For CsH (rock salt), the share of Cs replaced by Rb is sought that gives a density of 3.12 g/cm³ to within 0.04 g/cm³. Each setting is evaluated with PBE+D4 in CP2K 2026.2. Calculations are available only at 0, 25, 50, 75 and 100 %, so the question can be answered only for these settings.

At 0 %, the initial calculation yields 3.53 g/cm³. Because the opening run at the extreme end of the range already produced a value above the target, the search could move in one direction only. At 50 % the result was 3.12 g/cm³. Since the target of 3.12 g/cm³ is met within the tolerance, the search stops here.